Finding the biaxial strain in the (001) plane at which Hf3Ta2NbC6 (C2/m) reached a chosen volume per atom

The aim of this part was to find the biaxial strain in the (001) plane at which the volume per atom of Hf3Ta2NbC6 (C2/m) reached 11.88 Å³, within 0.03 Å³. To answer this, calculations were run with PET-MAD-S 1.6 in UPET. For this question, the available settings were -2, -1, 0, +1 and +2 %, and each run used one of these values.

The search began at 0 %, with a result of 11.72 Å³. At this point the value was too low. From physics, stretching a crystal usually gives it more volume. Following this, +1 % was run next and gave 11.87 Å³. This met the target of 11.88 Å³ within the tolerance, so the search was complete.